Selecting from crystals that contain zirconium by mean nearest-neighbour distance

Calculations with SevenNet-l3i5 in SevenNet, done for one candidate at a time, are used to find which of 11 crystals that contain zirconium has a mean nearest-neighbour distance of 2.85 Å, within 0.02 Å. Known values of mean atomic mass for all candidates:

```
candidate   structure  mean atomic mass (u)
ZrHf2NbO8        Amm2                  55.8
Zr2CuOs        P4/mmm                 109.1
Zr4AlGeC2       P-6m2                  61.1
ZrHfTi2O8        Pmmm                  41.1
ZrVCN             R3m                  42.0
SrZrO3           Cmcm                  45.4
Zr2TaNb2N5       Imm2                  61.9
Zr3HfO8         P-43m                  48.3
Zr2SO3         Pmn2_1                  43.8
ZrCuSiAs       P4/nmm                  64.4
Zr3GeO8        I4/mmm                  39.5
```

Among crystals that contain zirconium, a higher mean atomic mass has mostly gone with a larger mean nearest-neighbour distance in earlier results, and the search uses this as a guide. A first calculation, for Zr2SO3, yields a mean nearest-neighbour distance of 2.26 Å. Too low. Moving to a higher mean atomic mass, the next choice is Zr2CuOs (109.1 u), which yields 2.84 Å. This is the crystal that was looked for, and the search ends here.